**Searching crystals that contain lithium for a given formation energy**

The question is which of 14 crystals that contain lithium has a formation energy of -1.3892 eV/atom, within 0.0900 eV/atom. I calculated the formation energy one candidate at a time with LDA in Quantum ESPRESSO.

Earlier calculations give the volume per atom of each candidate, listed in the table below.

\begin{tabular}{lrr}
\hline
candidate & structure & volume per atom (Å³) \\
\hline
LiBiO3 & R-3c & 11.6 \\
Li2NbOsO6 & R3 & 10.0 \\
LiIn2AgPt4 & P4/mmm & 15.4 \\
LiCdAu2Pt4 & Pmmm & 15.2 \\
LiCdPtSn & F-43m & 16.6 \\
LiNbMnO4 & Imma & 10.8 \\
LiGa2Ru & Heusler & 12.9 \\
LiPbH3 & cubic perovskite & 10.0 \\
Li2HfO3 & C2/m & 10.2 \\
LiAl2Pt & Heusler & 13.4 \\
LiCdAuSn & F-43m & 18.0 \\
LiBS2 & I-42d & 14.0 \\
Li2CuAs & P6\_3/mmc & 13.9 \\
NaLiO & P6\_3/mmc & 9.9 \\
\hline
\end{tabular}

Earlier results for crystals that contain lithium suggest that the formation energy is mostly higher when the volume per atom is larger. That guided my choice.

I began with Li2NbOsO6. Its formation energy comes out at -2.2584 eV/atom.

The value is too low, so LiGa2Ru is tried next for its larger volume per atom of 12.9 Å³. It gives -0.3726 eV/atom.

A linear estimate from the last two results gives a volume per atom of roughly 11.3 Å³, so I went with LiBiO3 (11.6 Å³), the closest left, and got -1.4506 eV/atom.

That matches -1.3892 eV/atom, so this is the crystal I was after, found in three runs.